Which of 11 films with (11-20) faces has a surface energy of 2.3 J/m², within 0.1 J/m²? The surface energy is calculated one candidate at a time with PET-MAD-S 1.6 in UPET.

The following table gives the mean nearest-neighbour distance of every candidate. The values come from earlier calculations.

| candidate | crystal structure | film | mean nearest-neighbour distance (Å) |
|---|---|---|---|
| BaSi2(11-20) | P6/mmm | 16.4 Å | 2.73 |
| KInS2(11-20) | R-3m | 3.9 Å | 2.67 |
| Si9C(11-20) | R3m | 3.7 Å | 2.13 |
| RhF3(11-20) | R-3c | 7.3 Å | 1.94 |
| TaNbC2(11-20) | R-3m | 9.4 Å | 2.15 |
| Al2TeC(11-20) | R3m | 12.7 Å | 2.11 |
| Cd5Te4S(11-20) | R3m | 9.2 Å | 2.70 |
| GaInSbP(11-20) | R3m | 6.4 Å | 2.50 |
| BN(11-20) | wurtzite | 12.8 Å | 1.52 |
| AgSnSe2(11-20) | R-3m | 6.1 Å | 2.68 |
| MgZn3O4(11-20) | P3m1 | 4.9 Å | 1.90 |

Earlier data on films with (11-20) faces show a trend. A larger mean nearest-neighbour distance mostly comes with a lower surface energy. First candidate: MgZn3O4(11-20). Result: 1.3 J/m². The value is below the target, so we pick a smaller mean nearest-neighbour distance. BN(11-20) has 1.52 Å and gives 2.3 J/m². This crystal is the one that was looked for.